We determine the pressure at which the lattice parameter a of MgGeO3 (R32) reaches 5.015 Å within 0.003 Å, using SevenNet-0+D3(BJ) calculations in SevenNet. Calculations are available only at the following settings: 0, 2, 4 and 8 GPa.

The first setting, 0 GPa, yields 5.032 Å. The result so far is too high. Given that pressure usually shortens the lattice parameters, 2 GPa is chosen next and yields 5.014 Å. This lies within the tolerance, and the search ends.